## Screening crystals of space group P-3m1 for a given Debye temperature

This section looks for a Debye temperature of 218 K, within 9 K, among 10 crystals of space group P-3m1. We compute the Debye temperature of each candidate separately, with PBEsol in GPAW. The known mean atomic mass of the candidates is as follows.

```
candidate	mean atomic mass (u)
LiGaS2	35
BaLi2S2	43
CrPtSb2	123
Lu2Mg3Sc	78
ZnPb2Te2S	128
LuMg3Sc2	56
AlCu2Ru	64
InAuPd2	131
BaMg2Bi2	121
ScAl2InO6	31
```

In earlier results for crystals of space group P-3m1, the mean atomic mass and the Debye temperature mostly move in opposite directions. A higher mean atomic mass thus points to a lower Debye temperature. This guides the choice.

1. For ZnPb2Te2S, the first candidate, the Debye temperature is 170 K.
2. The result is too low. We turn to a lower mean atomic mass and choose BaMg2Bi2 (121 u). It yields 199 K.
3. This is too low. So a crystal with a lower mean atomic mass is next: Lu2Mg3Sc, with a mean atomic mass of 78 u. It gives 256 K.

No crystal was found. The window for the mean atomic mass was 78 u to 121 u. This window follows from the data and from the rule behind the search. None of the untried candidates falls inside it. The closest result was 199 K, for BaMg2Bi2.